### Crystals of space group R3m screened for a target maximum zone-centre phonon frequency without LO shift

Which of 17 crystals of space group R3m has a maximum zone-centre phonon frequency without LO shift of 347.7 cm⁻¹, within 20.0 cm⁻¹? To answer this, the maximum zone-centre phonon frequency without LO shift is calculated with SevenNet-0 in SevenNet for one candidate after another.

For each candidate, the mean nearest-neighbour distance has been calculated before. These values are collected in the table below.

```
candidate    mean nearest-neighbour distance (Å)
MgSnAs2                                     2.62
Hf3TiC3N                                    2.25
Zn3CdHgS5                                   2.41
In2Cd3O6                                    2.19
Sn4PbTe4S                                   3.12
ZnCuIN                                      2.30
ZrSn3TeS7                                   2.61
TiMoCN                                      2.12
ZrTiGe2O6                                   1.96
HfTiPb2O6                                   2.08
Al7Sb2As2P3                                 2.44
In7Ni4Sb                                    2.66
Ca2ClF3                                     2.38
Zn2Ga2CdO6                                  2.00
HfMoCN                                      2.20
CaHfO2F2                                    2.16
Al2GaIn2P5                                  2.42
```

Among crystals of space group R3m, a larger mean nearest-neighbour distance has mostly gone together with a lower maximum zone-centre phonon frequency without LO shift in earlier results, and the search uses this to choose the next candidate.

A first calculation for TiMoCN gives a maximum zone-centre phonon frequency without LO shift of 517.7 cm⁻¹.

This is too high, so the next candidate has a larger mean nearest-neighbour distance: Ca2ClF3, whose mean nearest-neighbour distance is 2.38 Å. It gives 344.1 cm⁻¹.

That value is close enough to 347.7 cm⁻¹, so this crystal is the one sought, found after two runs.